### Search among crystals with the rock-salt structure for a given minimum direct gap

Task: among 11 crystals with the rock-salt structure, find one with a minimum direct gap of 5.0 eV, within 0.2 eV. Method: WC. Program: Elk 10.4.9. One candidate per run. Before these calculations, the structures had been relaxed with PBEsol. Each candidate's mean atomic mass is already available:

| candidate | mean atomic mass (u) |
|---|---|
| RbCl | 60 |
| LiBr | 43 |
| SrSe | 83 |
| NaF | 21 |
| LiCl | 21 |
| CaTe | 84 |
| LiI | 67 |
| LiF | 13 |
| SrTe | 108 |
| MgSe | 52 |
| MgTe | 76 |

Earlier results for crystals with the rock-salt structure show a trend. Those with a higher mean atomic mass mostly have a smaller minimum direct gap. This guides the choice of candidates.

LiF is calculated first. The minimum direct gap is 9.1 eV.

This is too high. The next choice is LiI, whose mean atomic mass is higher, at 67 u. It gives 4.3 eV.

A straight line through the last two results puts the target at a mean atomic mass of about 59 u. Closest among those left is RbCl (60 u), which gives 5.0 eV.

This is the crystal we were looking for. No further candidate is needed.